## Finding the share of Sb replaced by As at which AlGa2Sb3 (Cm) reaches a target lattice parameter a

Calculations with PET-OMAD-S in UPET are used to find the share of Sb replaced by As at which the lattice parameter a of AlGa2Sb3 (Cm) equals 17.4391 Å within 0.0700 Å. Only the settings 0, 33.3, 66.7, 83.3 and 100 % are available for calculation, and no values in between can be run.

Starting at 33.3 %, the result is 18.3997 Å. The value is too high. One run gives no direction, so the next run is at 66.7 %, giving 17.9425 Å. That moved toward the target without reaching it, so the search goes on to 83.3 %, which gives 17.7204 Å. The step helped but fell short. Further on, at 100 %, the result is 17.4773 Å. That result is within the tolerance, and the search stops after four runs.